Selection among crystals of three elements by volume per atom

This memo records a search among 13 crystals of three elements for a volume per atom of 36.13 Å³ within 1.00 Å³, calculating one candidate at a time with PBE in VASP.

For guidance, the already known mean atomic mass of the candidates is tabulated below.

```
candidate          mean atomic mass (u)
Mg3ZrN3 (R-3m)                     29.5
TbHgB4 (Pmmm)                      67.1
Mg3Si2N (P-4m2)                    23.8
Ti2Al3Ru (Cmmm)                    46.3
Cd3Hg2Te5 (I-4m2)                 137.6
Li3ReBi (R-3c)                     83.2
FePb2O4 (P-42m)                    76.3
PdPt3Se8 (P-3m1)                  110.3
HoSiI4 (P4/mmm)                   116.8
Nb2PdSe5 (P31m)                    85.9
Be2SeO4 (Fmmm)                     23.0
Pt3WTe (Pm-3m)                    179.3
HfMoTe5 (P4/mmm)                  130.3
```

For crystals of three elements, earlier results show that those with a higher mean atomic mass mostly have a larger volume per atom. The next candidate is chosen on this basis. The first candidate is Ti2Al3Ru, with a volume per atom of 21.91 Å³. The last value is too low. Moving to a higher mean atomic mass, the next candidate is Nb2PdSe5, with 85.9 u. It gives 35.23 Å³. The target of 36.13 Å³ is met by this crystal, and the search stops here.